**Crystals of three elements with a prescribed band gap**

Task: find, among 11 crystals of three elements, a crystal whose band gap is 2.00 eV (tolerance 0.09 eV). Method: HSE06@PBE, program: GPAW 26.7.0, one candidate per run. Before these calculations, the structures were relaxed with LDA.

Known in advance for every candidate: the mean atomic mass.

```
candidate         structure  mean atomic mass (u)
Si3SnO8                  C2                    28
SnAs2O7              P2_1/c                    38
HfGe5N8                 I-4                    47
Tl2ICl                 R-3m                   143
Ga2AsP                P-4m2                    61
InAlN2               Pmc2_1                    42
Al2CdS4                 I-4                    42
K4CdP2                 R-3m                    47
SnPbO3     cubic perovskite                    75
Al3As2P                P3m1                    44
AgNO3                  R-3c                    34
```

Earlier results for crystals of three elements show that those with a higher mean atomic mass mostly have a smaller band gap. This guides the choice of the next candidate.

The search begins with K4CdP2, which gives 1.65 eV.

Too low, so a lower mean atomic mass is chosen: SnAs2O7, at 38 u. Result: 3.83 eV.

Since the value exceeds the target, we move to a higher mean atomic mass and take Al3As2P, whose mean atomic mass is 44 u. The result is 1.96 eV.

This is the crystal that was looked for. The search took three runs.